## Which strain along [0001] under uniaxial stress gives WMoSeS3 (P3m1) the wanted volume per atom

I looked for the strain along [0001] under uniaxial stress at which the volume per atom of WMoSeS3 (P3m1) comes to 17.61 Å³, within 0.04 Å³, using PET-OMat-S+D3(BJ) in UPET 0.3.1. The available settings for runs are -3.6, -2.4, -1.2 and 0 %, and no others.

I started at 0 %, which gives 18.09 Å³. The value so far is too high. Since stretching a crystal usually gives it more volume, the next run was −2.4 %, which gave 17.72 Å³. From a straight line through the last two points, the target falls at about −3.1 %. At −3.6 %, the nearest setting, the result is 17.54 Å³. There is no setting that meets 17.61 Å³ within the tolerance. The results for the neighbouring settings −3.6 % and −2.4 % lie on either side of it, and neither is close enough. −3.6 % is the closer one, at 17.54 Å³. Joining the two results with a straight line gives about −3.1 % for the target.

The table lists every run from the steps above, in order.

| strain (%) | volume per atom (Å³) |
|---|---|
| 0 | 18.09 |
| −2.4 | 17.72 |
| −3.6 | 17.54 |